Task: find the strain along [110] under uniaxial stress at which the Fermi velocity of Al3Mo (I4/mmm) reaches 3.181 ×10⁵ m/s, within 0.020 ×10⁵ m/s. Each trial is an LDA calculation in Elk. Before these calculations, the structures had been relaxed with another method, PBEsol. For this exercise, the available settings are limited to -0.8, 0, +0.8 and +1.6 %.

A first calculation at 0 % yields 3.075 ×10⁵ m/s.

Next, to find out which way to move from a value that is too low, we run at -0.8 %: 3.192 ×10⁵ m/s. The target of 3.181 ×10⁵ m/s is now met within the tolerance, and the search is complete.